Here's a search for the biaxial strain in the (0001) plane at which Zn7Te5Se2 (R3m) has a density of 5.47 g/cm³ (tolerance 0.01 g/cm³). All runs are PBE, done in CP2K. For reference, the setup only allows runs at -2.4, -1.6, -0.8 and 0 %.

I started at 0 % and got 5.29 g/cm³.

As the value is too low and stretching a crystal usually lowers its density, the search shifts to -1.6 %. That run gave 5.41 g/cm³.

The linear estimate from the last two runs is about -2.40 %. I used the nearest available setting, -2.4 %, and got 5.47 g/cm³.

Good enough, as it's inside the tolerance, and the search ends there.